# Screening crystals that contain oxygen by elastic constant C11

The task was to find, among 14 crystals that contain oxygen, one whose elastic constant C11 was 130.20 GPa within 9.00 GPa. Candidates were calculated one at a time with SevenNet-l3i5 in SevenNet.

The table below lists the formation energy of each candidate from earlier calculations.

```
candidate            formation energy (eV/atom)
MgGa2O4 (spinel)                          -2.13
LiNbO3 (R-3c)                             -2.45
Eu3In2O5F2 (I4/mmm)                       -2.44
Sc4S3O3 (R32)                             -2.52
BaTaAsO2 (P4/mmm)                         -1.80
HgGeSnO (R3m)                             -0.19
TiCd2SiO6 (P4/mmm)                        -1.96
HfTiPb2O6 (R3m)                           -2.43
Zr2Hf2TiO10 (R-3m)                        -3.24
Li8GeO6 (R-3)                             -1.86
AlInCdO4 (R3m)                            -1.88
La2AlRuO6 (R-3)                           -2.68
GaCuO2 (R3m)                              -1.05
BaSrTiSnO6 (P4/mmm)                       -2.64
```

The choice was guided by earlier results for crystals that contain oxygen: a higher formation energy mostly went with a lower elastic constant C11. For the first candidate, AlInCdO4, the elastic constant C11 came out as 202.59 GPa. This was too high, so the next candidate had a higher formation energy: GaCuO2, at -1.05 eV/atom. It gave 132.77 GPa. The target of 130.20 GPa was met by GaCuO2, which gave 132.77 GPa.